# Selection of crystals of space group R3m with a given effective electron mass

Using PBE in Quantum ESPRESSO 7.5, the effective electron mass of 14 crystals of space group R3m is calculated one candidate at a time until one lies within 0.040 mₑ of 0.796 mₑ.

The band gap of each candidate, known from earlier calculations, is listed below.

| candidate | band gap (eV) |
|---|---|
| Mg3PbS4 | 1.580 |
| AgNO3 | 1.751 |
| Ga7As6P | 0.296 |
| LiCuIBr | 1.189 |
| Li2Zn2AsP | 0.918 |
| MgTiO3 | 2.322 |
| CaZnPI | 1.567 |
| Be2Cd2Te3Se | 0.812 |
| Al2GaIn2N5 | 0.765 |
| Zn4CdS5 | 1.515 |
| Al5Ga2As5P2 | 1.129 |
| Zn7SeS6 | 1.453 |
| InBSbP | 0.482 |
| ScAlO3 | 4.034 |

Earlier results for crystals of space group R3m show that those with a larger band gap mostly have a larger effective electron mass. This trend guides the choice of candidates. Starting with AgNO3, the result is 0.963 mₑ. Being above the target, this calls for a smaller band gap. Zn4CdS5, at 1.515 eV, gives 0.160 mₑ. Joining the last two results by a straight line gives about 1.702 eV as the band gap for the target. Mg3PbS4, with 1.580 eV, is nearest among those left and gives 0.810 mₑ. This result lies within the tolerance, so this crystal is the one looked for.